Aim: find the pressure at which the band gap of CSO (R3m) reaches 7.08 eV, within 0.10 eV. Calculations with DD-r2SCANH in VASP answer this. Before these calculations, the structures had been relaxed with HSE06+D3. The available settings are 0, 2, 4, 6 and 8 GPa. No other setting can be run.

The first run, at 0 GPa, gives 8.65 eV. The first run used a setting at one end of the range. Its value was too high. Only settings on one side remain. The next run uses 4 GPa. It gives 7.08 eV. This is close enough. The search stops.